A search over biaxial strain in the (0001) plane for a chosen density of MgSiAs2 (R-3m)

This search concerned the biaxial strain in the (0001) plane needed for MgSiAs2 (R-3m) to reach a density of 4.35 g/cm³, within 0.01 g/cm³. The density was calculated with PBEsol, using VASP. Only the settings 0, +1, +2 and +3 % were available for the runs.

The search began at 0 %, which gave 4.50 g/cm³. At this stage the result was too high. It is known that stretching a crystal usually lowers its density, so the search moved to +2 %. There the value was 4.39 g/cm³.

A straight line through the last two runs reached the target at about +2.7 %. The nearest available setting was +3 %, which gave 4.35 g/cm³. That value was close enough to 4.35 g/cm³, and no further runs were made. In total the search took three runs.